The maximum atomic spin moment of MnPt3 (Cu3Au type) should come to 3.77 μB, give or take 0.01 μB. We vary the pressure and compute the maximum atomic spin moment with PBE in SIESTA. All crystal structures had been relaxed with PBEsol before these calculations. The available settings are 0, 3, 6 and 12 GPa. No other settings can be run.

First run: 0 GPa, giving 3.86 μB.

After a first run at the end of the range that came out too high, only one direction is left. 6 GPa gives 3.81 μB.

A straight line through the last two points gives about 10.8 GPa. The nearest available setting is 12 GPa. It yields 3.77 μB.

This lies within the tolerance of the target. The search took three runs.